The target was an effective hole mass of 0.46 mₑ, within 0.05 mₑ, among 10 crystals of space group Immm. Each candidate was calculated separately with PBE in SIESTA 5.4.2.

The band gap of each candidate was known from earlier calculations and is listed in the table below.

```
candidate  band gap (eV)
Y2InN3               1.2
ZrHf2SnO8            2.2
SiGe2SnO8            1.4
Sc2GaN3              0.9
YGa2N3               0.6
Hf2GeSnO8            1.7
YSc2In2N5            1.0
Rb2PtS2              1.1
TaNbAl2O8            1.5
Si2GeSnO8            1.8
```

In earlier results for crystals of space group Immm, those with a larger band gap had mostly shown a larger effective hole mass. The candidates were selected on this basis.

1. Calculation began with ZrHf2SnO8, whose effective hole mass came out at 1.92 mₑ.
2. The value lay above the target. Rb2PtS2, with a smaller band gap of 1.1 eV, was calculated next and gave 1.38 mₑ.
3. Since the value was above the target, the search moved to a smaller band gap with YGa2N3, at 0.6 eV, which gave 0.26 mₑ.
4. The result fell short of the target, and Sc2GaN3, whose band gap was 0.9 eV, was chosen for its larger band gap. It gave 0.43 mₑ.

This was the crystal that had been looked for, and the search ended.